### Finding the biaxial strain in its plane at which SnO (single layer) reaches a target film height

Which biaxial strain in its plane gives SnO (single layer) a film height of 2.330 Å? We accept results within 0.005 Å. The calculations use VASP with PBEsol. The available settings are 0, +1, +2 and +4 %. Runs at any other setting are not possible.

The first run, at 0 %, gives 2.355 Å.

We started at an extreme setting. The value there is too high. This leaves settings on one side only. Next comes +1 %, with a result of 2.330 Å. That is within the tolerance, so the search stops here.